**Control of the uniaxial stress of BaLaCd4 (F-43m) by way of the strain along [001] under uniaxial stress**

The aim is to find the strain along [001] under uniaxial stress at which BaLaCd4 (F-43m) has a uniaxial stress of −0.556 GPa, to within 0.080 GPa. Each run uses PET-OMAD-S in UPET 0.3.1. Results can be obtained at -1.5, -0.75, +0.75 and +1.5 %, but not at intermediate settings.

Starting at −0.75 %, the calculation returns −0.386 GPa.

The current result is too high, and more stretching needs more tensile stress. This points to −1.5 % as the next setting. The run there gives −0.799 GPa.

The search ends without a match. Settings −1.5 % and −0.75 % are neighbours, and their results bracket the target of −0.556 GPa. Neither is within the tolerance. The nearest result is −0.386 GPa, from −0.75 %. Linear interpolation places the target at about −1.06 %.